Looking through crystals that contain sodium for the right band gap

Which of the 10 crystals that contain sodium has a band gap of 4.82 eV, give or take 0.20 eV? I checked one candidate at a time with HSE06 calculations in VASP. Before these calculations, I relaxed the structures with r2SCAN. Below is the mean atomic mass of each candidate, which was known beforehand.

```
candidate          structure  mean atomic mass (u)
NaSrP           half-Heusler                 47.19
Cs2NaSbCl6             Fm-3m                 62.33
NaHfTiBiO6             F-43m                 55.43
Na2CuPS4                 I-4                 33.59
NaZr2BiO6                 R3                 51.04
Na2PdI6               I4/mmm                101.53
Na2TeO3                  P-3                 36.93
NaLi2Lu3Rh3Sb3          Imm2                102.98
NaHf2FeO6               Amm2                 53.18
Na2H6SeSO10               P1                 16.15
```

For crystals that contain sodium, previous results suggest that the mean atomic mass and the band gap mostly move in opposite directions. Candidates with a higher mean atomic mass should therefore have a smaller band gap, and I chose on that basis.

1. I started with NaHfTiBiO6, which gave 2.42 eV.
2. To bring the value up, I chose Na2H6SeSO10, with a lower mean atomic mass of 16.15 u, and it gave 6.14 eV.
3. Drawing a straight line through the last two points suggests a mean atomic mass of roughly 30.09 u. The closest remaining candidate is Na2CuPS4, at 33.59 u, which gave 3.42 eV.

Unfortunately, the search ended without finding it. What the results and the search rule point to is a mean atomic mass between 16.15 u and 33.59 u, and there is no untested candidate left in that range. The closest value was that of Na2H6SeSO10, at 6.14 eV.